Which of 17 crystals of two elements has a longitudinal speed of sound of 2.134 km/s, within 0.100 km/s? To answer this, I calculated the longitudinal speed of sound of one candidate after another with PET-OMat-S in UPET 0.3.1. Earlier calculations provide the mean nearest-neighbour distance for each candidate, as listed in the following table.

| candidate | structure | mean nearest-neighbour distance (Å) |
|---|---|---|
| NaAs | P4/mmm | 2.998 |
| TmN | rock salt | 2.406 |
| CoPt7 | Fm-3m | 2.778 |
| Li2Zn | P6/mmm | 2.602 |
| YMg | P-6m2 | 3.329 |
| Ac3La | Cu3Au type | 3.931 |
| WMo6 | Fmmm | 2.737 |
| Cu4Ag3 | I4/mmm | 2.610 |
| Ta3Fe | Fm-3m | 2.759 |
| SrCa | Pmma | 4.033 |
| Cu3N | ReO3 type | 1.906 |
| NiPd | Pmmn | 2.547 |
| Nb3Co | Pm-3n | 2.621 |
| CoNi7 | Fm-3m | 2.479 |
| In2Ni | P4/mmm | 2.701 |
| SiGe9 | I-4m2 | 2.477 |
| LaFe5 | P6/mmm | 2.573 |

Among crystals of two elements, a larger mean nearest-neighbour distance has mostly gone with a lower longitudinal speed of sound in earlier results, and I chose candidates accordingly. The longitudinal speed of sound of Cu4Ag3, the first candidate, is 3.929 km/s. Because this is too high, I picked Ac3La next, with a larger mean nearest-neighbour distance (3.931 Å). The calculation yields 2.080 km/s. That is within the tolerance of the target, and I stopped the search at this crystal.